The question is at which pressure the volume per atom of MnCoNi6 (R-3m) reaches 10.18 Å³, within 0.05 Å³. I approached it with PET-OMat-S calculations in UPET 0.3.1. No settings other than 0, 4, 8 and 16 GPa can be used for the runs.

At 0 GPa, the calculation gives 11.17 Å³.
Because pressure lowers the volume per atom, and the current value is too high, the appropriate next step is 4 GPa. The run there gives 10.91 Å³.
A straight line through the last two runs reaches the target at about 15.2 GPa. The nearest available setting is 16 GPa, which gave 10.17 Å³.
This meets the target within the tolerance. The search is complete after three runs.